# Tuning the Fermi velocity of TaVC2 (R-3m) by biaxial strain in the (0001) plane

For TaVC2 (R-3m), the biaxial strain in the (0001) plane is varied until the Fermi velocity comes to 4.89 ×10⁵ m/s within 0.01 ×10⁵ m/s. Method: PBE, program: CP2K 2026.2. The available settings are limited to -0.5, 0, +0.5 and +1 %.

The first run is made at 0 %. Result: 4.84 ×10⁵ m/s.

Too low, but one run does not show which way to go. At +0.5 %, 4.78 ×10⁵ m/s is obtained.

The last two runs, joined by a straight line, put the target near -0.42 %. At -0.5 %, the nearest available setting, 4.89 ×10⁵ m/s is obtained.

This falls within the tolerance, so no further settings were tried.

The runs are summarised in the following table, in order of execution.

| strain (%) | mean Fermi velocity (×10⁵ m/s) |
|---|---|
| 0 | 4.84 |
| 0.5 | 4.78 |
| -0.5 | 4.89 |